One by one, 11 crystals that contain arsenic can be calculated with PBE+U in VASP 6.6.1. The question is which of them has a maximum atomic spin moment of 1.2 μB, within 0.2 μB. From earlier calculations, the volume per atom of each candidate is already known:

<table>
<tr><th>candidate</th><th>volume per atom (Å³)</th></tr>
<tr><td>NaCoAsO4 (R-3)</td><td>14.2</td></tr>
<tr><td>GdZn3As3 (Pnma)</td><td>21.0</td></tr>
<tr><td>VNi2As2O8 (P2_1/c)</td><td>12.2</td></tr>
<tr><td>LiMnAs2O7 (C2)</td><td>12.3</td></tr>
<tr><td>GdNi4As12 (Im-3)</td><td>18.1</td></tr>
<tr><td>Mg2VAs2O9 (I4cm)</td><td>14.8</td></tr>
<tr><td>RbMnAsO4 (Pnma)</td><td>20.3</td></tr>
<tr><td>VZn2As2O9 (I4cm)</td><td>14.8</td></tr>
<tr><td>CoHgAs2O7 (C2/c)</td><td>15.7</td></tr>
<tr><td>VAsO5 (P2_1/c)</td><td>13.9</td></tr>
<tr><td>GdPd6As4 (P-6m2)</td><td>17.4</td></tr>
</table>

Among crystals that contain arsenic, a larger volume per atom has mostly gone with a larger maximum atomic spin moment in earlier results, and the search uses this to pick candidates.

For RbMnAsO4, the first candidate, the result is 4.6 μB.

Since the result is too high, the search turns to CoHgAs2O7, whose volume per atom is smaller at 15.7 Å³. Its result is 2.7 μB.

That is too high, so the next candidate should have a smaller volume per atom: VAsO5, at 13.9 Å³. It gives 0.0 μB.

Since the result is too low, the search turns to Mg2VAs2O9, whose volume per atom is larger at 14.8 Å³. Its result is 1.1 μB.

This is the crystal the search was looking for, found after four runs.